Finding the right thickness of a hydrogen-capped film with (110) faces for a target electron affinity of SiGe (zinc blende)

Using LDA in GPAW 26.7.0, we search for the thickness of a hydrogen-capped film with (110) faces that gives SiGe (zinc blende) an electron affinity of 2.82 eV, within a tolerance of 0.04 eV. Before these calculations, the crystal structures were relaxed with a different method, r2SCAN. Keep in mind that the runs are limited to 4, 9.9, 15.9 and 21.8 Å.

Starting at 15.9 Å, we obtain 3.53 eV.

The value is too high, and one run alone does not show the direction, so we add a run at 4 Å. Result: 2.82 eV.

That is within the tolerance, so the search ends here after two runs.